## Matching a wanted minimum direct gap among crystals that contain selenium

We have 10 crystals that contain selenium and want one with a minimum direct gap of 0.508 eV, give or take 0.080 eV. Each candidate gets its own HSE06 calculation in PySCF 2.15.1. Before these calculations, PBEsol relaxes the crystal structures.

Below, each candidate appears with its known mean atomic mass.

```
candidate  structure  mean atomic mass (u)
Cd4TeSeS2       P3m1                 90.04
Cd4TeSe2S      P-42m                 95.91
Zn2CdSe3        P3m1                 80.01
Zn2TeSe        P-4m2                 84.33
GeSnSe4          I-4                 84.54
Cd4Se3S        P-4m2                 89.83
NbCu3Se4       P-43m                 74.93
ZnCdTeSe        P3m1                 96.09
Zn2SeS         P-4m2                 60.45
LaAlSe3        I-4m2                 80.56
```

For crystals that contain selenium, earlier results link the two properties in opposite directions: where the mean atomic mass is higher, the minimum direct gap is mostly smaller. That pattern steers the search.

The first candidate is LaAlSe3, and its minimum direct gap comes out at 0.665 eV. Since the value lies above the target, we choose Zn2TeSe for its higher mean atomic mass, 84.33 u. Its result is 1.671 eV. Against expectation, Zn2TeSe takes the result further from the target. The mean atomic mass clearly does not settle everything, and the search goes on. To bring the value down, we try ZnCdTeSe, with a mean atomic mass of 96.09 u, which is higher. It returns 0.467 eV. With that, the search finds its crystal and ends.